The aim is to find the biaxial strain in the (0001) plane that brings the density of ZnO (wurtzite) to 5.901 g/cm³, within 0.007 g/cm³. This is done by a sequence of calculations with LDA in SIESTA. The settings open to calculation are restricted to 0, +0.75, +1.5 and +2.25 %.

The search is begun at +2.25 %, where 5.858 g/cm³ is obtained. The value obtained so far is too low. Since stretching a crystal usually lowers its density, the next run is made at +1.5 %, which gives 5.885 g/cm³. A straight line drawn through the last two points meets the target at about +1.06 %. The next run is carried out at the nearest available setting, +0.75 %, with the result 5.918 g/cm³. Between +0.75 % and +1.5 %, which are adjacent among the available settings, the result passes through the target of 5.901 g/cm³. Neither setting, however, gives a value within the tolerance. The nearest value, 5.885 g/cm³, is found at +1.5 %, and a straight line between the two results meets the target at about +1.14 %.

The following table records all of the runs described above, in chronological order.

```
strain (%)  density (g/cm³)
2.25                  5.858
1.5                   5.885
0.75                  5.918
```